The target is a mean nearest-neighbour distance of 2.0545 Å for YGaN2 (P-4m2), within 0.0020 Å. The setting to vary is pressure. Each run uses AM05 in Quantum ESPRESSO 7.5. The settings at which a calculation may be performed are restricted to 0, 2.5, 5 and 7.5 GPa.

The search begins at 0 GPa. There the value is 2.0677 Å.

So far the result was too high. It is known that pressure usually brings the atoms closer together. That pointed to 2.5 GPa as the next setting. The run gave 2.0546 Å.

The target is met within the tolerance. That ends the search after two runs.